### Crystals that contain phosphorus: selection of a crystal with a given density

This search concerns 10 crystals that contain phosphorus, of which one with a density within 0.200 g/cm³ of 5.084 g/cm³ is to be found. Each candidate is evaluated separately in SevenNet with SevenNet-l3i5. The mean atomic mass of each candidate is already known and is listed below.

| candidate | structure | mean atomic mass (u) |
|---|---|---|
| AlGa2InSb2AsP | Cm | 79 |
| Ba3Na3Bi2P | P-6 | 103 |
| Al3InP4 | P-43m | 40 |
| HgRuP2 | R3m | 91 |
| Ga4In2As5P | Pm | 76 |
| Ru2AsP | Pmc2_1 | 77 |
| Ta2WMoP4 | P3m1 | 96 |
| Al3InSb2AsP | Cm | 68 |
| GaAlP2 | P-4m2 | 40 |
| Cr6As5P | R32 | 60 |

Among crystals that contain phosphorus, a higher mean atomic mass has mostly been found together with a higher density in earlier results, and the search is guided accordingly. Starting with Al3InSb2AsP, a value of 4.111 g/cm³ was obtained. To bring the value up, the next pick had a higher mean atomic mass. It was Ru2AsP, whose mean atomic mass was 77 u, and the result was 8.587 g/cm³. A straight line through the last two results put the target at a mean atomic mass of about 70 u. Of the remaining candidates, Ga4In2As5P came nearest (76 u) and gave 5.037 g/cm³. With this result inside the tolerance, the search among the crystals was concluded after three runs.